Among 12 crystals that contain germanium, the one with a maximum zone-centre phonon frequency without LO shift of 772.01 cm⁻¹, within 20.00 cm⁻¹, was sought. The maximum zone-centre phonon frequency without LO shift was calculated for one candidate at a time with r2SCAN in the unnamed code. The mean nearest-neighbour distance of each candidate, as known from earlier calculations, is listed in the following table.

```
candidate	structure	mean nearest-neighbour distance (Å)
ZnGeAs2	I-42d	2.445
Ge3C	P-6m2	2.112
Cd2SiGeN4	I-4	1.894
YNi2Ge2	I4/mmm	2.494
SiGe2PbO8	Pmmm	1.874
GeSn5N8	I-4	1.973
MgTi2GeO6	R3	1.937
Sr2TiGeO6	Fm-3m	2.068
Ge3P4	P31c	2.325
Fe6Ge2C	P-62m	2.252
GeO2	P3_221	1.742
NiGe	Pnma	2.324
```

For crystals that contain germanium, earlier results indicate that the maximum zone-centre phonon frequency without LO shift is mostly lower where the mean nearest-neighbour distance is larger. This was taken into account when the candidates were chosen.

A value of 402.45 cm⁻¹ was obtained for the first candidate, Ge3P4. As the value fell short of the target, GeSn5N8, whose mean nearest-neighbour distance is smaller at 1.973 Å, was calculated next and gave 765.92 cm⁻¹. The calculation for GeSn5N8 gave 765.92 cm⁻¹, which satisfies the target of 772.01 cm⁻¹, after two runs in total.